Target: a maximum zone-centre phonon frequency without LO shift of 248 cm⁻¹ for Ga (Cmce), within 2 cm⁻¹. The setting varied is pressure, and each run uses PBE in VASP 6.6.1. Runs can be performed only at 0, 2, 4 and 8 GPa.

At 2 GPa, the first result is 235 cm⁻¹. As the value is too low and the direction is not yet known, the next run is at 8 GPa. It yields 268 cm⁻¹.

Drawing a straight line through the last two results gives about 4.4 GPa, so the next run is at 4 GPa, the nearest setting. It gives 247 cm⁻¹. The result is close enough to the target, and no further runs are needed.